Finding a crystal with a set longitudinal speed of sound among crystals that contain hafnium

One of 11 crystals that contain hafnium is wanted whose longitudinal speed of sound is 5.638 km/s within 0.090 km/s. The longitudinal speed of sound comes from MACE-MPA-0 runs in MACE 0.3.16, one crystal per run.

The candidates and their known mean atomic mass:

| candidate | mean atomic mass (u) |
|---|---|
| HfCrCN (P4/mmm) | 64 |
| Sc3Zr2HfFeTe2 (Pm) | 90 |
| HfSiGe2O8 (C222) | 40 |
| HfSi2 (Fddd) | 78 |
| HfTaSi2 (Pmmm) | 104 |
| CaHfAs2 (R-3m) | 92 |
| HfO2 (Pca2_1) | 70 |
| HfCr5CN5 (P3m1) | 43 |
| Zr3Hf3O2 (P1) | 105 |
| ZrHfSiC (P4/mmm) | 77 |
| HfWCN (P3m1) | 97 |

Among crystals that contain hafnium, a higher mean atomic mass has mostly gone with a lower longitudinal speed of sound in earlier results, and the search uses this.

The first candidate is HfWCN, with a longitudinal speed of sound of 4.758 km/s.

Too low, so next comes a crystal with a lower mean atomic mass: ZrHfSiC, at 77 u. It gives 5.956 km/s.

Linear estimate: mean atomic mass ≈ 82 u. Closest remaining candidate: HfSi2, at 78 u. Result: 5.677 km/s.

This crystal is the one sought, and the search ends here.